For In2AsP (P3m1), I searched for the biaxial strain in the (0001) plane that sets its volume per atom to 27.111 Å³, within 0.060 Å³, using PBEsol in the unnamed plane-wave code. I could only run the calculations at 0, +1, +2 and +3 %, so the answer has to come from those settings.

At 0 %, the result is 26.779 Å³. So far the value was too low. It is well established that stretching a crystal usually gives it more volume, so the next setting to try was +1 %, and it gave 27.144 Å³. Since this is within the tolerance, there was no need for another run.